Searching films that contain carbon for a given electron affinity

Which of these 10 films that contain carbon has an electron affinity of 3.84 eV? We accept anything within 0.09 eV and check candidates one by one with PBE+D3(BJ) calculations in VASP. The geometry of each crystal comes from an earlier relaxation with PBEsol. From earlier calculations, we already know the band gap of each candidate:

```
candidate       crystal structure             film  band gap (eV)
SnC(11-20)               wurtzite  7.1 Å, H-capped          2.604
Al4C3(11-20)                 R-3m            8.3 Å          0.985
LiC(010)                     Immm           12.1 Å          2.706
GeSn2C(11-20)                 R3m            7.8 Å          0.168
SiC(110)              zinc blende  7.7 Å, H-capped          2.063
SnGeSiC(11-20)               P3m1            3.7 Å          0.748
Si2GeC(100)                Pmn2_1            8.5 Å          0.338
Si3SnC4(11-20)               P3m1            8.0 Å          0.552
CO2(0001)                  P3_121            4.6 Å          5.484
KC(100)                      Immm           11.7 Å          2.840
```

We can use a trend from earlier results: among films that contain carbon, when the band gap goes up, the electron affinity mostly goes down. So when the electron affinity should be smaller, we pick a candidate whose band gap is larger.

Starting with SiC(110), the electron affinity is 3.07 eV.

As the result falls short of the target, Al4C3(11-20), with a smaller band gap of 0.985 eV, is calculated next and gives 3.78 eV.

This is the one, so we stop the search here.